# Finding the strain along [110] under uniaxial stress at which AlAs (zinc blende) has a given transverse strain

Exercise: at which strain along [110] under uniaxial stress does the transverse strain of AlAs (zinc blende) reach 0.338 %, within 0.070 %? We answer this with calculations using r2SCAN in the unnamed code. The runs can be done at -3, -1.5, +1.5 and +3 %. No other settings are possible.

At +1.5 %, the first calculation gives −0.365 %.

We have a value that is too low. It is known that a crystal that is stretched in one direction usually shrinks across it. This points to −3 % as the next setting. That run gives 0.709 %.

A linear estimate from the last two runs gives about −1.4 %. The nearest available setting is −1.5 %. There we get 0.356 %.

This is within the tolerance, so the search ends.